We search 11 crystals of space group C2/m for an effective electron mass of 1.28 mₑ, within 0.02 mₑ, running PBEsol in SIESTA for one candidate at a time.

The table below lists the band gap for each candidate, taken from earlier calculations.

| candidate | band gap (eV) |
|---|---|
| Sr2SiCN4 | 1.432 |
| Y2ScInN4 | 0.824 |
| Na2LaYO4 | 3.852 |
| Sc6AlInN8 | 0.483 |
| Mg4ZnS5 | 1.908 |
| Sc2AlGa2N5 | 1.200 |
| SnPb4Te4S | 0.360 |
| YScIn2N4 | 1.869 |
| ScAlO3 | 4.087 |
| Hf2In2O7 | 2.612 |
| Mg2ZnO3 | 3.011 |

We choose candidates with one rule in mind: in earlier results for crystals of space group C2/m, those with a larger band gap mostly had a larger effective electron mass.

First up is Mg4ZnS5, which gives 0.34 mₑ. That's too low, so next is a crystal with a larger band gap: ScAlO3, at 4.087 eV. It gives 1.29 mₑ. The search is complete: ScAlO3 gives 1.29 mₑ, found in two runs.